Candidate by candidate, LDA calculations in CP2K 2026.2 test 9 crystals of space group I-4m2 that contain phosphorus for a band gap within 0.06 eV of 1.50 eV. Earlier calculations already give the formation energy of each candidate, listed below.

| candidate | formation energy (eV/atom) |
|---|---|
| AlB2AsP2 | -0.20 |
| Ga2CuPS2 | -0.62 |
| In2CuPSe2 | -0.35 |
| In3As2P | -0.21 |
| In2BSb2P | 0.19 |
| AlIn2P3 | -0.35 |
| Ga3As2P | -0.35 |
| Al3As2P | -0.54 |
| Y2AsPO8 | -2.97 |

For crystals of space group I-4m2 that contain phosphorus, earlier results link the two properties in opposite directions: where the formation energy is higher, the band gap is mostly smaller. That pattern steers the search. The search starts with In2BSb2P. Its band gap is 0.00 eV. To raise the value, we try Ga2CuPS2, with a formation energy of -0.62 eV/atom, which is lower. It returns 0.37 eV. That is too low, so we pick a crystal with a lower formation energy: Y2AsPO8, with -2.97 eV/atom. It gives 4.44 eV. The search rule and the data collected over three runs agree on where to look: a formation energy between -2.97 eV/atom and -0.62 eV/atom. The list of untried candidates, however, holds nothing in that interval, and the search ends there. Of all the crystals tested, Ga2CuPS2 comes closest, with 0.37 eV.